Strain normal to the plane of ScGaIn2O6 (R3) as a function of biaxial strain in the (0001) plane

For ScGaIn2O6 (R3), the biaxial strain in the (0001) plane that gives a strain normal to the plane of 1.56 % within 0.30 % is determined with PBE, using VASP 6.6.1. Runs are restricted to -3, -1.5, +1.5 and +3 %.

The initial calculation is performed at +3 % and yields -2.54 %. The value obtained so far is too low. Since a crystal that is stretched in a plane usually gets thinner across it, -1.5 % was run next, and 1.39 % was obtained. The result is close enough to 1.56 %, so the search is ended. In total, two runs were made.